# Finding the pressure that gives ScZnTlC2 (P-4m2) a chosen mean nearest-neighbour distance

The task is to find the pressure at which ScZnTlC2 (P-4m2) has a mean nearest-neighbour distance of 2.26 Å, give or take 0.01 Å. We use PBE in ABINIT and try one setting after another. Only 0, 5, 10, 15 and 20 GPa are available as settings for the runs, and any answer must be chosen from among them.

Our first calculation, at 0 GPa, yields 2.30 Å. Because the current value is too high, we need to push it the other way. Here a basic physical fact helps: pressure usually brings the atoms closer together. Following it, we choose 10 GPa and obtain 2.23 Å. A straight line through the last two runs reaches the target at about 5.7 GPa. The nearest setting available is 5 GPa, and it gives 2.26 Å. This is close enough to 2.26 Å to count as a match, so no further runs are needed. In total we made three runs.